For IrRu (WC type), the biaxial strain in the (10-10) plane is sought at which the strain normal to the plane comes to -0.35 % (within 0.06 %). The runs use PBE in VASP 6.6.1. Only the settings -1, -0.5, +0.5 and +1 % are available for runs.

The first run, at +1 %, gives -0.62 %. The result so far is too low. As a crystal that is stretched in a plane usually gets thinner across it, the search moves to -0.5 %, which yields 0.32 %. A straight line through the last two runs reaches the target at about +0.57 %. The nearest available setting is +0.5 %, which gives -0.31 %. The target -0.35 % is met within the tolerance, and the search ends.